Tuning the density of Si2Ge5C (P3m1) by strain along [11-20] under uniaxial stress

We seek the strain along [11-20] under uniaxial stress for which the density of Si2Ge5C (P3m1) equals 4.48 g/cm³ within 0.01 g/cm³. The calculations are done with MACE-MPA-0 using MACE 0.3.16. Only the settings -3, -1.5, 0, +1.5 and +3 % were available for the runs.

At −1.5 %, the calculation yields 4.54 g/cm³.

The value obtained so far is too high. Since stretching a crystal usually lowers its density, the search moves to 0 %. This run gives 4.51 g/cm³.

By a linear estimate, the target lies at roughly +1.5 %. The run is made at +1.5 %, the nearest available setting. It returns 4.48 g/cm³.

The tolerance is met, and the search stops after three runs.